Choice of share of In replaced by Sc for a required volume per atom in GaInN2 (Cm)

For GaInN2 (Cm), which share of In replaced by Sc gives a volume per atom of 13.31 Å³ within 0.05 Å³? Calculations with PBEsol in VASP answer this. The run grid is fixed at 0, 25, 50, 75 and 100 %. Points between these settings cannot be run.

At 25 %, the first calculation gives 13.18 Å³. The value is below target. To find the direction, we run at 50 %. Result: 13.03 Å³. The last two points, joined by a straight line, hit the target near 3 %. Next run: 0 %. Result: 13.33 Å³. This falls within the tolerance, and the search is done.